### Finding the strain along [111] under uniaxial stress that gives BP (zinc blende) the wanted volume per atom

At which strain along [111] under uniaxial stress does the volume per atom of BP (zinc blende) reach 11.786 Å³, within 0.020 Å³? We answer this with PBEsol calculations in ABINIT 10.8.3. Only -2.4, -1.2, 0, +1.2 and +2.4 % are available as settings for the runs.

The first run, at 0 %, gives 11.549 Å³. So far the result is too low. We know that stretching a crystal usually gives it more volume, so the next run uses +1.2 % and gives 11.663 Å³.

From the last two runs, a linear estimate gives about +2.5 %. The nearest setting we can use is +2.4 %, and it gives 11.778 Å³. That is close enough to the target of 11.786 Å³, and the search ends.

All runs from this page appear in the following table in the order in which they were made.

| strain (%) | volume per atom (Å³) |
|---|---|
| 0 | 11.549 |
| 1.2 | 11.663 |
| 2.4 | 11.778 |